Search over pressure for a prescribed volume per atom of Y2PF3 (Cmmm)

This section describes a search for the pressure at which the calculated volume per atom of Y2PF3 (Cmmm) equals 23.622 Å³ within 0.200 Å³. All runs used PET-MAD-S 1.6 as implemented in UPET. Runs are available at 0, 2, 4 and 6 GPa and at no other settings.

At 0 GPa, the calculated value is 24.013 Å³. Given that pressure lowers the volume per atom, and that the value found so far is too high, the search continues at 4 GPa. The result there is 22.605 Å³.

A linear estimate based on the last two points places the target near 1.1 GPa. We therefore ran at 2 GPa, the closest setting available, and obtained 23.263 Å³. Between the neighbouring settings 0 GPa and 2 GPa the result passes through the target of 23.622 Å³, but neither setting itself comes within the tolerance. The best available result is therefore that for 2 GPa, 23.263 Å³. On a linear interpolation, the target corresponds to about 1.0 GPa.

The runs discussed in this section are tabulated below in order of execution.

| pressure (GPa) | volume per atom (Å³) |
|---|---|
| 0 | 24.013 |
| 4 | 22.605 |
| 2 | 23.263 |